### Finding the pressure that gives Rh (fcc) the wanted change in volume per atom

For Rh (fcc), we search for the pressure that gives a change in volume per atom of −0.664 %, within 0.090 %. Each run uses PBEsol in Quantum ESPRESSO. We can run the calculations only at 2, 4, 6 and 8 GPa.

At 6 GPa, the first calculation yields −1.904 %. The value is too low. With only one run we cannot tell the direction, so a second run at 4 GPa follows and gives −1.293 %.

A straight line through the last two points meets the target at roughly 1.9 GPa. At 2 GPa, the nearest setting, we get −0.659 %. We reach the target with 2 GPa, which gives −0.659 %.